The search covers 16 crystals that contain platinum. Target: a volume per atom of 13.87 Å³, tolerance 0.10 Å³. Each candidate is calculated separately with PBEsol in VASP 6.6.1. The table below gives the mean atomic mass of every candidate, which is known beforehand.

```
candidate	structure	mean atomic mass (u)
CoNi2Pt2Si4	P3m1	75.4
Ga4NiCu4Pt	P4mm	78.7
Ni3PtGe4	R3	82.7
Fe3Pd3Pt2	P-4m2	109.6
PtRu3	Pmm2	124.6
NiPt3Si3Ge	Pm	100.1
Al2PtIr	R-3m	110.3
ZnAg2Pt	P4/mmm	119.1
Cu2Pt	P2_1/m	107.4
CdPd2Pt	C2/m	130.1
Ca2VPtO6	C2/m	42.2
NbPt4W6Mo	Pm	172.7
Pt3Ru5	P-6m2	136.3
Pt2P	antifluorite	140.4
Zn3Pt3Ge2	R3m	115.8
Pt4Bi7Sb	R3	197.1
```

The choice of candidate follows a trend seen in earlier results for crystals that contain platinum. There, a higher mean atomic mass mostly comes with a larger volume per atom.

Candidate 1: Fe3Pd3Pt2. Result: 13.72 Å³.

To raise the value, a crystal with a higher mean atomic mass is taken: Al2PtIr, at 110.3 u. Its result is 13.90 Å³.

This crystal satisfies the requirement, so no further candidates are checked. Total: two runs.